We look for the biaxial strain in the (001) plane that brings the in-plane stress of CdTe (zinc blende) to 0.3 GPa, allowing a tolerance of 0.1 GPa. The calculations use r2SCAN in GPAW. Calculations are available only at -1.5, -0.75, +0.75 and +1.5 %, so the answer has to be one of these settings.

Starting at +1.5 %, we find 0.6 GPa. The value so far is too high. Since more stretching needs more tensile stress, the next setting to try is -0.75 %, which gives -0.3 GPa.

A linear estimate based on the last two results gives about +0.75 %. The closest setting available is +0.75 %, and there the result is 0.3 GPa. That is close enough to 0.3 GPa, and the search stops after three runs.